Finding the biaxial strain in the (0001) plane at which Ta5Si3 (P6_3/mcm) reaches a given in-plane stress

The task is to find the biaxial strain in the (0001) plane for which the in-plane stress of Ta5Si3 (P6_3/mcm) equals 6.7 GPa, allowing 0.8 GPa. Runs are done with PBE in Quantum ESPRESSO 7.5. Calculations are limited to the settings -2, -1, +1 and +2 %.

The first calculation, at -2 %, comes out at -10.0 GPa. -1 % next, because the value is too low and more stretching needs more tensile stress. Result: -4.8 GPa. A straight line through the last two runs reaches the target at about +1.2 %. Nearest available setting is +1 %, which gives 4.5 GPa. The change was in the right direction but too small. Continued to +2 %, which gives 8.5 GPa. No setting meets the tolerance. +1 % and +2 % are neighbours and the target of 6.7 GPa lies between their results, but neither is close enough. Closest is +2 %, at 8.5 GPa. A straight line between the two reaches the target at about +1.6 %.

The runs, tabulated in the order they were performed:

| strain (%) | in-plane stress (GPa) |
|---|---|
| -2 | -10.0 |
| -1 | -4.8 |
| 1 | 4.5 |
| 2 | 8.5 |